### Search among crystals that contain sulfur for a target density

Target: a density of 2.1 g/cm³, within 0.1 g/cm³. Candidates: 12 crystals that contain sulfur. Method: PBE in the unnamed code, one candidate per run. For each candidate, the mean atomic mass is known in advance. The table lists it.

```
candidate             mean atomic mass (u)
HfTi3S8 (P-4m2)                       48.2
GaInS2 (P4/mmm)                       62.2
CdSn4Te2S3 (R3m)                      93.9
Cd2HgS3 (Cmc2_1)                      86.9
YCd4SbS3O (Pmmm)                      77.2
ZnCrAlS4 (Imma)                       38.9
MgZn3Sn2Se3S3 (P31m)                  65.9
Zn2CrAl3S8 (R-3m)                     37.2
MgZn3Bi2S (P4/mmm)                    95.8
Na4GeCS6 (Cm)                         30.7
YPS4 (I-4)                            41.4
HfNb3S8 (I-42m)                       59.5
```

For crystals that contain sulfur, earlier results link a higher mean atomic mass to a higher density in most cases. Candidates are chosen with this in mind.

1. The search starts with ZnCrAlS4, which gives 3.6 g/cm³.
2. Above target, so the next candidate is Na4GeCS6, with a lower mean atomic mass of 30.7 u. It gives 2.1 g/cm³.

The crystal meets the criterion, so no further candidate is needed. Total: two runs.